## Locating the pressure at which SiGe5N8 (Pm) attains a given lattice parameter c

The pressure at which the lattice parameter c of SiGe5N8 (Pm) attains 7.855 Å, within 0.020 Å, was located by means of PET-OMat-S calculations in UPET 0.3.1. Runs are available at 0, 5, 10 and 20 GPa and at no other settings.

An initial calculation at 0 GPa returned 8.050 Å. The value obtained so far was too high. Since pressure usually shortens the lattice parameters, the next run used 5 GPa, which gave 7.976 Å. The last two results, joined by a straight line, point to about 13.2 GPa. A calculation at the nearest available setting, 10 GPa, gave 7.910 Å. Since the step did not go far enough, the next point was taken beyond it, at 20 GPa, giving 7.796 Å. No setting met the tolerance. The target of 7.855 Å lies between the results for 10 GPa and 20 GPa, which are neighbouring settings, but neither result is close enough. The nearer of the two is 10 GPa, with 7.910 Å, and linear interpolation between them places the target at about 14.8 GPa.